For TiSnS4 (Imma), the biaxial strain in the (001) plane is varied until the density comes to 3.85 g/cm³ within 0.01 g/cm³, with each run calculated by PBEsol in SIESTA 5.4.2. For now, the runs are limited to the settings -4.5, -3, -1.5 and 0 %.

The first run, at 0 %, gives 3.79 g/cm³. At present the value is too low. Physics tells us that stretching a crystal usually lowers its density, so −3 % comes next. Its result is 3.92 g/cm³. Following a linear estimate from the last two results, the target lies near −1.4 %, so the next run is at −1.5 %. It gives 3.85 g/cm³. The search is complete after three runs, since the value meets the tolerance.